We calculate the band gap of 9 crystals that contain aluminium one after another, with LAK in VASP 6.6.1, until one lands within 0.09 eV of 1.39 eV. The crystal structures come from an earlier relaxation with PBEsol.

The table gives the known mean atomic mass of each candidate.

| candidate | structure | mean atomic mass (u) |
|---|---|---|
| AlIn6As2P5 | R3m | 72.90 |
| YAlO3 | cubic perovskite | 32.78 |
| Al3As2N | Imm2 | 40.80 |
| AlIn4N5 | R-3m | 55.63 |
| AlIn2AsP2 | I-4m2 | 65.58 |
| Al2CoPt | P2_1 | 76.99 |
| Zr2AlIn2CdNi4 | Amm2 | 78.63 |
| SrZrAl2O6 | P4/mmm | 32.88 |
| Al2InBSb2AsP | Pmm2 | 66.13 |

In crystals that contain aluminium, a higher mean atomic mass usually comes with a smaller band gap, according to earlier results. The search relies on this.

The candidate AlIn2AsP2 goes first and gives 1.92 eV.

The result exceeds the target. We move to a higher mean atomic mass and pick AlIn6As2P5 (72.90 u), which gives 1.36 eV.

This crystal is the one the search looks for, and the search ends after two runs.